### Looking among films with (11-20) faces for one with a given ionisation energy

Here 9 films with (11-20) faces are screened for an ionisation energy of 7.93 eV, with a tolerance of 0.04 eV, by calculating one candidate after the other with r2SCAN+D4 in VASP 6.6.1. The crystal structures were relaxed beforehand with PBE.

Earlier calculations already give the band gap for every candidate, as listed here:

```json
[
  {"candidate": "HgCdSe2(11-20)", "crystal structure": "P3m1", "film": "8.8 Å", "band gap (eV)": 1.354},
  {"candidate": "Al4SbAs2P(11-20)", "crystal structure": "–", "film": "8 Å, Sb at the surface", "band gap (eV)": 1.220},
  {"candidate": "Cd5Se2S3(11-20)", "crystal structure": "R-3m", "film": "4.0 Å", "band gap (eV)": 1.391},
  {"candidate": "Li2Ga2TeSe3(11-20)", "crystal structure": "–", "film": "8 Å, Te at the surface", "band gap (eV)": 1.594},
  {"candidate": "LiCl(11-20)", "crystal structure": "wurtzite", "film": "9.8 Å", "band gap (eV)": 6.643},
  {"candidate": "Ga2InSb2As(11-20)", "crystal structure": "P3m1", "film": "6.6 Å", "band gap (eV)": 0.529},
  {"candidate": "GaInSb2(11-20)", "crystal structure": "P3m1", "film": "9.1 Å", "band gap (eV)": 1.132},
  {"candidate": "MgCd2Te3(11-20)", "crystal structure": "P3m1", "film": "4.7 Å", "band gap (eV)": 2.624},
  {"candidate": "GaInAsP(11-20)", "crystal structure": "P3m1", "film": "6.2 Å", "band gap (eV)": 1.312}
]
```

Among films with (11-20) faces, earlier results indicate that a larger band gap usually goes with a higher ionisation energy. That trend is used to guide the search.

The first candidate is Al4SbAs2P(11-20), and its ionisation energy comes out at 5.41 eV. As the result lies below the target, the search continues with LiCl(11-20), where the band gap is larger at 6.643 eV, and obtains 7.92 eV. That matches the target of 7.93 eV, and the search ends after two runs.